This section seeks the thickness of a film with (100) faces for which LaInO (P4/nmm) attains a surface energy of 0.691 J/m², allowing a deviation of 0.007 J/m². The surface energy is calculated with r2SCAN using the unnamed plane-wave code. Runs were possible at 4, 6.1, 8.1 and 10.1 Å only, and the discussion below is confined to these settings.

As a starting point, the calculation at 6.1 Å gives 0.753 J/m².
The result is too high. Since one run alone does not indicate the direction in which to proceed, a further calculation follows at 4 Å, which yields 0.758 J/m².
Since the change went the wrong way, the setting is moved to the opposite side, to 8.1 Å. The result there is 0.694 J/m².
This lies within the tolerance, and the search therefore ends after three runs.